For ScZnInO4 (R3m), the strain along [1-100] under uniaxial stress giving a mean nearest-neighbour distance of 2.0273 Å (within 0.0006 Å) is determined by PBEsol calculations in SIESTA 5.4.2. Results can be obtained for -3, -1.5, 0, +1.5 and +3 %, but not for intermediate or other settings.

Starting at 0 %, the result is 2.0330 Å. As the value is too high and stretching a crystal usually moves its atoms apart, the next run uses -3 %. The result is 2.0222 Å. By linear estimate from the last two runs, the target lies at about -1.6 %. The run at -1.5 %, the nearest setting available, gives 2.0274 Å. This satisfies the target within tolerance, and the search ends.